This search aims to find the biaxial strain in the (110) plane at which HfTi2Si2 (I4/mmm) attains an in-plane stress of −7.0 GPa, to within 0.7 GPa, using PBE calculations in VASP. Only the settings -2.4, -1.2, +1.2 and +2.4 % were available for the calculations, and any answer must be drawn from them.

A first calculation at +2.4 % gives 6.1 GPa. The value so far was too high. Because more stretching needs more tensile stress, the next run used +1.2 %, which gave 3.2 GPa. A straight line through the last two runs reaches the target at about −3.0 %. The nearest available setting is −2.4 %, which gives −7.4 GPa. The value is therefore acceptable, and the search concludes after three runs in total.